Calculations with HSE06 in VASP were used to find the biaxial strain in its plane at which the band gap of CdSnSeS (single layer) came to 1.32 eV, to within 0.03 eV. Structural relaxation had been done beforehand with PBEsol. Runs were available for -1.6, -0.8, 0, +0.8 and +1.6 %, and only for these.

Starting at +0.8 %, the calculation returned 1.17 eV. The first value fell short of the target, and a second run at 0 % was needed to find the direction. It gave 1.03 eV.

A linear estimate from the last two runs put the target at about +1.66 %. The run was made at +1.6 %, the closest setting available, and gave 1.31 eV. With this the target of 1.32 eV was met within the tolerance, and the search stopped.